The question here was which of the 12 crystals of space group Pmmn that contain silicon reaches a volume per atom of 12.7 Å³ to within 0.2 Å³. I used r2SCAN in VASP 6.6.1 and calculated the candidates one after the other.

Since the mean atomic mass was already available for all candidates, I collected it in this table.

| candidate | mean atomic mass (u) |
|---|---|
| NiSi | 43.39 |
| SiGeSn2O8 | 38.84 |
| TiVSiGe | 49.88 |
| PtSi | 111.58 |
| PdSi | 67.25 |
| CoSi | 43.51 |
| K3AuSi4 | 53.33 |
| Nb2SiC | 56.48 |
| ZrTiSi4 | 41.91 |
| Ti2SiC | 33.96 |
| CoNiSi4 | 38.33 |
| TiSiGe2O8 | 29.10 |

Among crystals of space group Pmmn that contain silicon, a higher mean atomic mass mostly goes with a larger volume per atom, according to earlier results. This helped me decide which candidate to try.

The search started with ZrTiSi4, whose volume per atom turned out to be 15.5 Å³.

To bring the result down, I went to TiSiGe2O8, which has a lower mean atomic mass (29.10 u). Its result was 9.2 Å³.

Using the last two results for a linear estimate, I expected the target at a mean atomic mass of about 36.22 u. Among the remaining crystals, CoNiSi4 with 38.33 u was the nearest, and its result was 12.6 Å³.

That meets the target of 12.7 Å³ within the tolerance, so this is the crystal I wanted, found after three runs.